This search looked for the biaxial strain in the (001) plane that brought the mean nearest-neighbour distance of Hg8Te7Se (Pmm2) to 2.7935 Å, with a tolerance of 0.0010 Å, using r2SCAN in VASP 6.6.1. Calculations could be carried out only at -2.4, -1.2, 0, +1.2 and +2.4 %.

The search began at 0 %, which gave 2.8065 Å.

Because stretching a crystal usually moves its atoms apart, a result that was too high indicated which side to search next. The workflow ran -2.4 % and obtained 2.7939 Å. This met the tolerance, and no further runs were needed. In total, two runs were made.